The aim is to find, among 9 crystals of space group Cmmm, a crystal with a Young's modulus of 144.78 GPa within 6.00 GPa. Candidates are calculated one after another with SevenNet-0 in SevenNet. The table lists the mean nearest-neighbour distance of each candidate, taken from earlier calculations.

```
candidate	mean nearest-neighbour distance (Å)
Al4NiAgIr2	2.61
ZrTaMo	2.77
Sr2I2O	2.91
ThMoB4	2.06
V5Au	2.52
PtIrO4	1.99
Fe3Ni2Pt	2.47
NbRuO4	2.02
YSc7N8	2.25
```

Within crystals of space group Cmmm, those with a larger mean nearest-neighbour distance have mostly shown a lower Young's modulus in earlier results, and this guides the search.

Calculating V5Au first gives a Young's modulus of 87.76 GPa. The value falls short of the target, so the next choice is YSc7N8, whose mean nearest-neighbour distance is smaller at 2.25 Å. Its result is 264.80 GPa. Next comes Fe3Ni2Pt, whose mean nearest-neighbour distance of 2.47 Å is closest to the linear estimate of 2.43 Å. Its result is 143.41 GPa. This crystal is the one that was looked for, and the search ends here.